# Finding a crystal with a chosen minimum direct gap among crystals that contain selenium

Among 14 crystals that contain selenium, one with a minimum direct gap of 1.682 eV, within 0.070 eV, is to be found. Candidates are calculated one by one with HSE06 in the unnamed code. A relaxation with r2SCAN preceded these calculations and provided the crystal structures. The mean atomic mass is already known for every candidate, as listed below.

```
candidate    structure  mean atomic mass (u)
Sn2SeS3           R-3m                 68.76
Al5CuSe8         F-43m                 59.30
CdSn5Se6          C2/m                 98.32
Y2CuPSe2         I-4m2                 71.71
Mg5Hg2Te6Se       Imm2                 97.66
GaAgSe2          I-42d                 83.88
CdCu2SiSeS3         Cm                 55.34
ScPSe2S2            C2                 49.67
GaPSe2S2            C2                 53.79
Ga2CuPSe2        I-4m2                 65.32
SnPb2TeSe2        Immm                136.44
Zn2CdTe2Se          Cm                 96.22
CdPb2TeSe2        Immm                135.39
FeAsSe          P2_1/c                 69.91
```

We can be guided by a trend seen before in crystals that contain selenium: those with a higher mean atomic mass mostly have a smaller minimum direct gap. The first candidate is CdCu2SiSeS3, and its minimum direct gap comes out as 2.091 eV. Too high. We therefore choose Y2CuPSe2, whose mean atomic mass is higher (71.71 u), and find 2.171 eV. Contrary to the rule of thumb, Y2CuPSe2 takes us further from the target. Other factors besides the mean atomic mass must play a role, and we carry on. Since the value is too high, we look for a higher mean atomic mass. Zn2CdTe2Se, at 96.22 u, gives 1.657 eV. This is the crystal we were looking for, so the search ends after three runs.